Using r2SCAN in GPAW 26.7.0, we calculate the volume per atom of Sr2ZrO4 (I4/mmm) at several values of the biaxial strain in the (001) plane until it reaches 14.83 Å³, within 0.05 Å³. Here the available settings are -4.5, -3, -1.5 and 0 %, and results exist for no others.

A first calculation at 0 % yields 15.44 Å³.

The result up to now is too high. It is known that stretching a crystal usually gives it more volume, so the setting should be changed in that sense, and we therefore try -3 %, obtaining 14.81 Å³. Since this lies within the tolerance of the target value, we stop here, having made two runs in total.